**A search over shear strain between [1-100] and [0001] for a target mean nearest-neighbour distance of YSc3InN5 (R3m)**

We want to find the shear strain between [1-100] and [0001] at which the mean nearest-neighbour distance of YSc3InN5 (R3m) reaches 2.258 Å, within 0.001 Å. To answer this, we run calculations with PBEsol in Quantum ESPRESSO 7.5. Only the settings 0, +0.75, +1.5 and +2.25 % are open to us for calculations.

The first run, at 0 %, gives 2.273 Å.

I start at one end of the range, and the result is too high. This leaves settings on one side only. With +1.5 %, the value becomes 2.258 Å. The search stops here, with two runs in total, because this value matches 2.258 Å closely enough.